# Matching a required volume per atom within crystals of space group P4/mmm

Among 15 crystals of space group P4/mmm, a volume per atom of 13.1 Å³, within 0.4 Å³, is sought. Each candidate is calculated in turn with LDA in VASP 6.6.1.

The mean atomic mass of each candidate is already known:

```
candidate  mean atomic mass (u)
Al5Sb4As                     70
InCuTe2                     108
CoW                         121
NiPdSi4                      46
CoNiSi4                      38
Li5TiAs2N                    27
Li2AgBi                      83
SrTi2PbO6                    49
Sr2HfTiO6                    50
TiTaP2                       73
ScTaSn2O6                    56
Ta3Pt5W2                    189
TiPbSO2                      64
YSc2AlN4                     33
TiNbN2                       42
```

For crystals of space group P4/mmm, earlier results link a higher mean atomic mass to a larger volume per atom in most cases. The choice follows this rule.

1. For Li2AgBi, the first candidate, the volume per atom is 17.9 Å³.
2. This is too high, so the next candidate has a lower mean atomic mass: Li5TiAs2N, with 27 u. It gives 13.0 Å³.

That is close enough to the target, and this crystal is the one looked for.